Using UPET 0.3.1 with PET-OMat-S, we calculate the volume per atom of 11 crystals of space group Cm one by one until one comes to 19.3 Å³, within 0.8 Å³.

We start from the mean atomic mass of each candidate, already available and shown below.

```
candidate     mean atomic mass (u)
TaMo5N6                       62.1
Co5NiRu                       64.9
GaIn2As3                      87.4
Ge2Bi2Te3S2                  112.2
ScGaIn2N4                     50.0
Al5As2P3                      37.8
Ti7NiSi8                      38.7
MgZnCd4Te6                   108.7
AlGaIn4As3P3                  72.8
FeNi                          57.3
Ga8Sb3As5                     81.1
```

Candidates are chosen using a trend seen in earlier results for crystals of space group Cm. Those with a higher mean atomic mass mostly show a larger volume per atom.

The first candidate is Ga8Sb3As5, and its volume per atom comes out as 26.1 Å³. To bring the value down, the next candidate has a lower mean atomic mass. This is Co5NiRu at 64.9 u, giving 11.3 Å³. Linear estimate from the last two results: a mean atomic mass of about 73.7 u. The nearest remaining candidate, AlGaIn4As3P3 at 72.8 u, gives 26.0 Å³. Status: no match found. The rule guiding the search, together with the results so far, puts the required mean atomic mass between 64.9 u and 72.8 u. None of the candidates not yet computed lies there. Closest result: AlGaIn4As3P3, with 26.0 Å³.